Finding the biaxial strain in the (11-20) plane at which CdZnS2 (P3m1) reaches a given mean nearest-neighbour distance

The problem is to find the biaxial strain in the (11-20) plane at which the mean nearest-neighbour distance of CdZnS2 (P3m1) reaches 2.4060 Å, within 0.0020 Å. Calculations with PBEsol in GPAW are used to answer it. Runs may be carried out at 0, +1.5, +3 and +4.5 %, and at no other settings.

The first run, at 0 %, gives 2.3792 Å.

We know from physics that stretching a crystal usually moves its atoms apart. With the present value too low, the appropriate next setting is +3 %, and the calculation there gives 2.4069 Å. This lies within the tolerance of the target, and the search ends here after two runs.